## A search among crystals of four elements for a chosen effective hole mass

Calculations in VASP with LAK give the effective hole mass of one candidate at a time. The search covers 13 crystals of four elements. The target is 0.565 mₑ, within 0.080 mₑ. Structure relaxation was done separately, with r2SCAN. Below is the band gap of each candidate, taken from earlier calculations.

```
candidate,band gap (eV)
HfCd2SnO6 (C2/m),2.659
Al2GaAsP2 (Cm),2.160
Sr3Hf2SnO9 (P4/mmm),4.101
Mg2PbS3O12 (P6_3/m),4.813
AlGaIn2Sb4 (Cm),0.461
Y3AlInN5 (Imm2),1.577
SnPb2Se2S (I4mm),0.437
SiGeSn2O8 (Pmmm),2.575
K2ScAuCl6 (Fm-3m),2.460
SrAgSF (P4/nmm),2.030
MgSc2PbO6 (Imm2),0.994
AlGaInP3 (P3m1),1.982
Al3In2Sb2As3 (R3m),0.301
```

For crystals of four elements, earlier results help. When the band gap is larger, the effective hole mass is mostly larger as well. The choice follows this trend.

The first candidate is Mg2PbS3O12. Its effective hole mass comes out at 2.504 mₑ. That is too high. So a crystal with a smaller band gap comes next: Y3AlInN5, whose band gap is 1.577 eV. It gives 0.552 mₑ. Close enough. This is the crystal with a result near 0.565 mₑ, and no more candidates are needed.